Looking through crystals that contain aluminium for a crystal of the right longitudinal speed of sound

Among 15 crystals that contain aluminium, the goal is a longitudinal speed of sound of 7.81 km/s, within 0.20 km/s. Candidates are calculated individually with SevenNet-0 using SevenNet 0.13.0. The mean atomic mass is already known for every candidate, as listed below.

```
candidate,mean atomic mass (u)
Al6Co2Pt2RhRu (I4mm),73
Al2Ga3Sb2As3 (I-4m2),73
ScAl2InN4 (P-42m),34
ScAlO3 (R-3),24
Al5CoCuIrRu2 (Pm),65
CaLaTiAlO6 (F-43m),35
Al5Ni3Cu2 (C2/m),44
AlIn3P4 (P-43m),62
Lu2AlGaO6 (C2/m),54
Sc3AlN4 (Pm-3m),27
TiAl2O5 (Cmcm),23
Al2SnPbO6 (R3),48
YAl4Ga4InN10 (Pm),37
Sc2Al3GaIn2O12 (R3),33
Al5CuIr (P-6m2),56
```

For crystals that contain aluminium, earlier results show that those with a higher mean atomic mass mostly have a lower longitudinal speed of sound. That helps decide which candidate to try next.

I started with Al6Co2Pt2RhRu, whose longitudinal speed of sound comes out as 5.20 km/s. This is too low. Going to a lower mean atomic mass leads to Al2SnPbO6, at 48 u, which gives 5.70 km/s. Since the result is too low, I moved to a crystal with a lower mean atomic mass, namely Sc3AlN4 (27 u), which gives 9.49 km/s. The value is above the target. A crystal with a higher mean atomic mass is needed, so I took Al5Ni3Cu2 (mean atomic mass of 44 u), and it gives 5.64 km/s. A linear estimate based on the last two results points to a mean atomic mass of around 34 u. I took ScAl2InN4, whose mean atomic mass of 34 u is closest, and got 7.74 km/s. With this result the crystal counts as a match for 7.81 km/s, and no further candidates need to be checked.